At which biaxial strain in the (0001) plane does the minimum direct gap of Zn2NCl (P3m1) reach 0.35 eV, within 0.01 eV? I answer this with r2SCAN calculations in VASP 6.6.1. The calculations start from structures previously relaxed with PBE+D3(BJ). Only the settings 0, +1, +2 and +3 % can be calculated here.

The first run, at 0 %, gives 0.28 eV. The first run uses the setting at one end of the range and gives a value that is too low. Only settings on one side remain, so +1 % comes next. It gives 0.32 eV. From a straight line through the last two points, the target should lie at about +1.7 %. The closest setting I can use is +2 %, and it gives 0.35 eV. With this, the search is done. The result is within the tolerance, and it took three runs.